# Finding a crystal with a chosen shear modulus among crystals that contain arsenic

Which of these 13 crystals that contain arsenic has a shear modulus of 24.9 GPa, within 1.0 GPa? We calculate the shear modulus with MACE-MPA-0 in MACE 0.3.16, one candidate at a time.

For each candidate, the volume per atom is known from previous calculations. We list these values first.

| candidate | volume per atom (Å³) |
|---|---|
| In2AsP (F-43m) | 28.10 |
| Ca3Li3SbAsP (P-6) | 21.88 |
| In6As5P (Cm) | 29.15 |
| GaIn4As2P3 (R3m) | 26.78 |
| Ga7As3P4 (R3m) | 22.03 |
| Li3InMo2As2O14 (P-1) | 12.61 |
| AlGa5In2As8 (Cm) | 25.10 |
| TiVAs (P4/nmm) | 15.41 |
| Al2GaInAs3P (Amm2) | 24.23 |
| Ga5SbAs2P2 (R3m) | 23.64 |
| B3SbAsP (P3m1) | 14.66 |
| Li2PbAsN (P4/mmm) | 16.30 |
| Ba2MgAs2 (Cmc2_1) | 33.30 |

Earlier results for crystals that contain arsenic suggest a trend: a larger volume per atom usually comes with a lower shear modulus. The choice of candidates follows this trend.

We start with Al2GaInAs3P. Its shear modulus is 29.9 GPa. Since we are above the target, we move to a larger volume per atom. The candidate is GaIn4As2P3 (26.78 Å³), and it gives 25.6 GPa. This crystal meets the target of 24.9 GPa within the tolerance, so it is the one we were looking for. The search took two runs.